The volume per atom of CdTe (wurtzite) as a function of biaxial strain in the (11-20) plane

To determine the biaxial strain in the (11-20) plane that gives CdTe (wurtzite) a volume per atom of 33.2 Å³ (within 0.1 Å³), I performed calculations with PBEsol in GPAW 26.7.0. The available data are limited to the settings -2, -1, 0, +1 and +2 %.

The first run, at 0 %, gives 33.9 Å³. It is known that stretching a crystal usually gives it more volume. With the current value too high, this points me towards -1 %, where the result is 33.5 Å³. Drawing a straight line through the two most recent points, I expect the target at about -1.7 %. The nearest setting I can use is -2 %, giving 33.2 Å³. With this result inside the tolerance, no further runs are needed. The search took three runs.